**Searching films with (100) faces for a target surface energy**

PET-MAD-S 1.6+D3(BJ) calculations in UPET, one candidate at a time, are used to find which of 12 films with (100) faces has a surface energy of 1.042 J/m² to within 0.040 J/m². Each candidate's mean nearest-neighbour distance is already known from earlier calculations, as listed below.

```
candidate         crystal structure    film  mean nearest-neighbour distance (Å)
Al2BAsP2(100)                 I-4m2   7.3 Å                               2.1792
HfO2(100)                  P4_2/nmc  14.4 Å                               2.0328
In5SbAs4(100)                 I-4m2   4.4 Å                               2.6121
HfGeO4(100)                   I-4m2   3.9 Å                               1.8588
BaZnPF(100)                  P4/nmm   4.2 Å                               2.4275
Cd3Hg2SeS4(100)               I-4m2   6.3 Å                               2.5052
AlGa2P3(100)                  I-4m2   3.9 Å                               2.2859
Cd2SeS(100)                  Pmn2_1   6.4 Å                               2.5122
GeSnO4(100)                    Cmmm   9.7 Å                               1.8992
TeSe(100)                        C2  11.0 Å                               2.4923
Al2GaIn2Sb5(100)               Imm2   6.8 Å                               2.6753
Al4N3F3(100)                     C2   4.1 Å                               1.8518
```

Among films with (100) faces, a larger mean nearest-neighbour distance has mostly gone with a lower surface energy in earlier results. The search uses this to pick candidates. Starting with HfO2(100): 1.579 J/m². Too high. AlGa2P3(100), whose mean nearest-neighbour distance is 2.2859 Å, is larger in mean nearest-neighbour distance and gives 0.888 J/m². Drawing a straight line through the last two results gives about 2.2295 Å for the mean nearest-neighbour distance. Of those left, Al2BAsP2(100) (2.1792 Å) is nearest: 1.030 J/m². The result is close enough to 1.042 J/m², and the search ends with this crystal.